**A worked example: biaxial strain in the (001) plane and the mean nearest-neighbour distance of Ba3Ge2B6O16 (P-1)**

The task is to find the biaxial strain in the (001) plane at which Ba3Ge2B6O16 (P-1) has a mean nearest-neighbour distance of 1.6003 Å. A result within 0.0007 Å counts. We use PBEsol in Quantum ESPRESSO. Runs are possible at -2, -1, 0, +1 and +2 %, and at no other setting.

Run one, at −2 %, gives 1.5929 Å. Physics tells us that stretching a crystal usually moves its atoms apart. The value is too low, so we step to −1 %. The result is 1.5965 Å. A linear estimate gives about +0.1 %. We pick 0 %, the closest available setting. The run gives 1.5999 Å. That is within the tolerance, so the search ends.